# Matching a required ionisation energy within a set of films with (100) faces that contain selenium

Our goal is a crystal with an ionisation energy of 4.55 eV, allowing 0.05 eV either way. There are 11 films with (100) faces that contain selenium to choose from, and each calculation, done with PBE in Quantum ESPRESSO, covers one of them. From earlier calculations we already know the band gap of every candidate:

| candidate | crystal structure | film | band gap (eV) |
|---|---|---|---|
| Pb5Te2Se3(100) | C2/m | 6.5 Å | 0.358 |
| In2Se3(100) | Imm2 | 8.3 Å | 1.522 |
| Cd3Hg2Te4Se(100) | I-4m2 | 7.0 Å | 0.969 |
| SiSnSeO3(100) | – | 9 Å, Se at the surface | 0.464 |
| Sn2SeS(100) | Pmn2_1 | 8.2 Å | 0.961 |
| Pb5Se4S(100) | Immm | 4.4 Å | 1.486 |
| Sn4PbSe5(100) | I4/mmm | 8.6 Å | 0.837 |
| Zn5Se3S2(100) | I-4m2 | 4.0 Å | 2.445 |
| SrCo2SeC(100) | I4mm | 3.6 Å | 0.397 |
| GeSe2(100) | Fdd2 | 9.8 Å | 1.181 |
| Zn4CdSe5(100) | I-4m2 | 6.2 Å | 1.627 |

Among films with (100) faces that contain selenium, a larger band gap has mostly gone with a higher ionisation energy in earlier results, which tells us where to look.

First up is Zn5Se3S2(100), with a result of 5.83 eV.

Since the result exceeds the target, the next candidate has a smaller band gap. This is Sn4PbSe5(100) (0.837 eV), which gives 4.58 eV.

This crystal fits the target, and the search is done.